One by one, 8 crystals of space group I4_1/amd are calculated with PW91 in GPAW, with the goal of finding a band gap of 1.229 eV within 0.100 eV. All calculations start from crystal structures that were first relaxed with PBE.

We start from the mean atomic mass of the candidates, which is known and listed here.

\begin{tabular}{lr}
\hline
candidate & mean atomic mass (u) \\
\hline
ScPO4 & 23 \\
NaLuO2 & 57 \\
ZrTiO4 & 34 \\
HfO2 & 70 \\
ZrSiO4 & 31 \\
TlReS4 & 86 \\
AgReS4 & 70 \\
ZrO2 & 41 \\
\hline
\end{tabular}

The choice of candidates is guided by earlier results for crystals of space group I4_1/amd, in which a higher mean atomic mass usually came with a smaller band gap.

1. A first calculation on ScPO4 yields 4.496 eV.
2. Since the value is too high, we move to a crystal with a higher mean atomic mass, namely AgReS4 at 70 u. Its result is 1.292 eV.

This crystal is therefore the one being looked for, and the search stops.